Finding the biaxial strain in the (001) plane that gives Cs2SnPbI6 (Pmc2_1) a target mean nearest-neighbour distance

For Cs2SnPbI6 (Pmc2_1) we ask which biaxial strain in the (001) plane gives a mean nearest-neighbour distance of 3.225 Å within 0.001 Å. The answer comes from a series of LDA calculations carried out in VASP 6.6.1. We can only run the calculation at the following settings: -0.75, 0, +0.75 and +1.5 %.

Our first calculation is at 0 %. It gives 3.229 Å.

The value so far is too high. Since stretching a crystal usually moves its atoms apart, the next run uses −0.75 %, which gives 3.225 Å. That is within the tolerance, and the search ends here.